The elastic constant C44 of 9 crystals that contain carbon is to be calculated with PET-MAD-S 1.6 in UPET, one candidate at a time, until one meets 169 GPa within 3 GPa.

The table below gives the formation energy of each candidate, taken from earlier calculations.

```
candidate   structure  formation energy (eV/atom)
LiIn2TlC2       P-6m2                       0.315
TaNbC            P3m1                      -0.674
Zr4SiC3      P6_3/mmc                      -0.981
Si5Ge2C3        I-4m2                       0.180
LaB2C2         P4/mbm                      -0.569
AlWC2            P3m1                       0.182
Ti2TaSiC2      P6_3mc                      -0.886
Ta2C            P-31m                      -0.692
Ru2Mo2As3C       P3m1                       0.114
```

The choice of candidates was guided by earlier results for crystals that contain carbon, in which a higher formation energy mostly came with a lower elastic constant C44.

For the first candidate, Ru2Mo2As3C, the calculation gives 93 GPa.

With the result too low, the search moves to Ta2C, whose formation energy of -0.692 eV/atom is lower, and obtains 170 GPa.

Its value matches the target of 169 GPa within the tolerance, so this crystal is the one the search was looking for.